Here we look for a crystal among 9 films with (010) faces with an ionisation energy of 5.8 eV, within 0.1 eV, calculating the ionisation energy with r2SCAN in VASP candidate by candidate. Before these calculations, all structures had been relaxed with PBEsol.

The table below lists the band gap of each candidate, taken from earlier calculations.

```
candidate        crystal structure             film  band gap (eV)
InAlN2(010)                 Pmc2_1           17.3 Å            1.4
TiGeO4(010)                   Cmmm           12.9 Å            1.7
Al2GaInSb4(010)                 Cm           11.0 Å            0.7
GeSnTe2(010)                    Cm            8.6 Å            0.6
Ge3Sn(010)                  P2_1/m  8.2 Å, H-capped            1.4
Al2InP3(010)                  Imm2           17.8 Å            1.3
LaCO(010)                     C2/m            4.0 Å            4.0
AlAgSeS(010)                    Cc            4.1 Å            2.9
YScIn2N4(010)                   Cm            8.3 Å            0.3
```

As a guide, earlier results show that films with (010) faces with a larger band gap mostly have a higher ionisation energy.

The first crystal calculated is TiGeO4(010). Its ionisation energy is 8.2 eV.

Since the result is above the target, a crystal with a smaller band gap comes next. YScIn2N4(010), at 0.3 eV, gives 4.0 eV.

From a straight line through the last two points, the target corresponds to a band gap of roughly 0.9 eV. Among the remaining crystals, Al2GaInSb4(010) with 0.7 eV comes closest. It gives 4.9 eV.

A linear estimate from the last two results points to a band gap of about 1.1 eV. Al2InP3(010), at 1.3 eV, is the nearest of those left, and its result is 5.8 eV.

This meets the target: Al2InP3(010), with 5.8 eV, found after four runs.